This exercise finds the strain along [100] under uniaxial stress giving Y3Sc4GaN8 (Pmmm) a volume per atom of 12.321 Å³, within 0.010 Å³. All runs are r2SCAN calculations in the unnamed code. The choice of settings is limited to -2, -1, 0, +1 and +2 %.

Starting at 0 % gives 12.461 Å³. The value so far is too high. Since stretching a crystal usually gives it more volume, the next run uses -1 %. It gives 12.388 Å³. The last two runs define a line that meets the target near -1.9 %. Running at -2 %, the nearest setting, gives 12.316 Å³. The deviation from the target of 12.321 Å³ is within the tolerance, so no further runs are needed.